Among 11 crystals of space group Pmm2, a crystal with a formation energy of −1.2812 eV/atom, within 0.1000 eV/atom, is sought. Each formation energy comes from a PBEsol calculation in the unnamed code, done one candidate after another. Each candidate's mean nearest-neighbour distance, known from earlier calculations, is given in the following table.

```
candidate     mean nearest-neighbour distance (Å)
K2Ag8Te3Se3                                 2.787
Ta2NbPO10                                   1.802
Sr2NbBiO6                                   2.081
Ta2WMoN4                                    2.187
Cs2Ag8Te3Se3                                2.806
ZrHf2SnO8                                   2.051
Nb3VN4                                      2.137
ZrPbBi2O6                                   2.135
Rb2Ag8Te3Se3                                2.796
Na2Ag8Te3Se3                                2.776
Zr4TeO7                                     2.106
```

For crystals of space group Pmm2, earlier results indicate that the formation energy is mostly higher where the mean nearest-neighbour distance is larger, which informs the choice of candidate.

The first candidate is Na2Ag8Te3Se3, with a formation energy of −0.1954 eV/atom. Too high. Next comes Nb3VN4, whose mean nearest-neighbour distance is smaller at 2.137 Å, and it gives −1.2732 eV/atom. This matches the target of −1.2812 eV/atom within the tolerance, and after two runs the crystal sought has been found.